## Searching among films with (110) faces for a crystal with a chosen ionisation energy

This workflow searches 10 films with (110) faces for one whose ionisation energy equals 7.4 eV to within 0.1 eV, calculating candidates one after another with r2SCAN in VASP. The following table gives the band gap of the candidates, taken from calculations made earlier.

```
candidate,crystal structure,film,band gap (eV)
K2SiF6(110),Fm-3m,11.4 Å,8.0
AlGa2As3(110),Cmc2_1,11.8 Å,1.6
MgZnSe2(110),I-42d,6.2 Å,2.9
Ga2InP3(110),Cmc2_1,11.6 Å,1.8
Zn2CdO3(110),Cmc2_1,10.1 Å,1.1
SiO2(110),C222_1,8.8 Å,3.4
ZnS(110),zinc blende,11.4 Å,2.9
LiGaSe2(110),I-42d,4.2 Å,3.0
MgSe(110),zinc blende,6.3 Å,3.2
BP(110),zinc blende,16.0 Å,0.6
```

The choice is guided by earlier results for films with (110) faces, where the ionisation energy is mostly higher when the band gap is larger.

For K2SiF6(110), the first crystal calculated, the ionisation energy is 8.8 eV. Since the result lies above the target, a crystal with a smaller band gap is taken next: MgSe(110), at 3.2 eV, which gives 6.1 eV. With the last result too low, SiO2(110) is chosen next for its larger band gap of 3.4 eV. Its calculation gives 7.3 eV. This crystal satisfies the target within the tolerance, which ends the search after three runs.